We sought the strain along [001] under uniaxial stress at which the volume per atom of BaTiO3 (cubic perovskite) reaches 13.187 Å³, within 0.009 Å³, using PBE calculations in VASP 6.6.1. Runs are available at -1, 0, +1 and +2 % and at no other settings.

A calculation at 0 % gives a value of 13.121 Å³. The value obtained so far is too low. Since stretching a crystal usually gives it more volume, the next run was made at +1 %, which gives 13.182 Å³. As this falls within the tolerance, the search stops, having taken two runs in total.